At which pressure does AuBi3 (P4/mmm) reach a Fermi velocity of 11.545 ×10⁵ m/s, within 0.020 ×10⁵ m/s? r2SCAN+D3(BJ) calculations in VASP answer this. Structures: relaxed with PBEsol before these calculations. The available settings are 0, 1, 2, 3 and 4 GPa, and no others.

At 0 GPa: 11.446 ×10⁵ m/s. With the extreme setting the value is too low, which leaves settings on one side only. 2 GPa comes next and gives 11.644 ×10⁵ m/s. A straight line through the last two runs reaches the target near 1.0 GPa. The nearest available setting, 1 GPa, gives 11.549 ×10⁵ m/s. The target of 11.545 ×10⁵ m/s is met within the tolerance, and the search stops here.